### Screening of sheets that contain iodine by minimum direct gap

Goal: find among 13 sheets that contain iodine one with a minimum direct gap of 1.84 eV within 0.10 eV. Candidates are calculated one after another using LDA in CP2K. Table of mean nearest-neighbour distances, one per candidate, from earlier calculations:

| candidate | form | mean nearest-neighbour distance (Å) |
|---|---|---|
| Cd2AsI | single layer | 2.6478 |
| Bi2PICl2 | single layer | 2.7214 |
| TiPbI3Cl3 | single layer | 2.5526 |
| CdI2 | single layer | 2.9616 |
| YBiI6 | single layer | 2.9852 |
| TiAsI | 2 layers | 2.5919 |
| ZrI2 | single layer | 2.8954 |
| SbI3 | 2 layers | 3.0018 |
| CaSnI2F2 | 2 layers | 2.6609 |
| Ag2IBr | turned 180°, I over a hollow | 2.7318 |
| ZnHgI4 | single layer | 2.8417 |
| InI3 | single layer | 2.8994 |
| LaIO | single layer | 2.7210 |

Known trend for sheets that contain iodine: mean nearest-neighbour distance and minimum direct gap mostly rise together. The choice of candidates follows this.

First: ZrI2. Result: 0.54 eV.

The result is below the target. SbI3 has a larger mean nearest-neighbour distance (3.0018 Å) and is tried next. It gives 2.02 eV.

Linear estimate: mean nearest-neighbour distance about 2.9889 Å. Closest left: YBiI6, at 2.9852 Å. Value: 2.98 eV.

The rule of thumb fails for YBiI6. Other factors besides the mean nearest-neighbour distance matter. The search continues. Since the value is too high, InI3 follows, with its smaller mean nearest-neighbour distance of 2.8994 Å. The result is 1.83 eV.

With 1.83 eV, InI3 meets the target. Four runs were needed.